Let's search 14 crystals of four elements for one whose effective electron mass comes to 0.616 mₑ, within 0.030 mₑ, calculating one candidate at a time with r2SCAN in VASP. Before any of these calculations, the crystal structures had been relaxed with PBE, which is another method.

Here is the minimum direct gap for every candidate, taken from earlier calculations:

| candidate | structure | minimum direct gap (eV) |
|---|---|---|
| Sn2Pb3Te3Se2 | I4mm | 0.36 |
| NaLiAs2F12 | R-3m | 5.65 |
| LuTlSeS | R3m | 2.71 |
| BaZr2SnO6 | Pmm2 | 3.47 |
| HfSi2SnO8 | P3 | 3.94 |
| Y2Al3BN6 | P3m1 | 2.02 |
| ZrHfGe2O8 | Pmmm | 1.46 |
| NaLiSO4 | P6_3 | 5.58 |
| Ge3PbSe3S | R3m | 0.57 |
| Sr2TiSnO6 | Amm2 | 3.71 |
| Al6InAs6P | Imm2 | 1.64 |
| AlGaPN | Pmc2_1 | 1.24 |
| Hf2GeSnO8 | Cmm2 | 2.85 |
| LaY2ScO6 | R3 | 5.01 |

Because earlier results for crystals of four elements show a larger minimum direct gap mostly paired with a larger effective electron mass, the minimum direct gap guides which candidate to try.

1. Our first calculation is for NaLiAs2F12, which comes to 1.074 mₑ.
2. The value is too high. A crystal with a smaller minimum direct gap is taken next, Hf2GeSnO8 (2.85 eV), and gives 0.422 mₑ.
3. A linear estimate from the last two results suggests a minimum direct gap of roughly 3.68 eV. The nearest remaining candidate is Sr2TiSnO6, with 3.71 eV, and it gives 0.590 mₑ.

So this is the crystal we were looking for.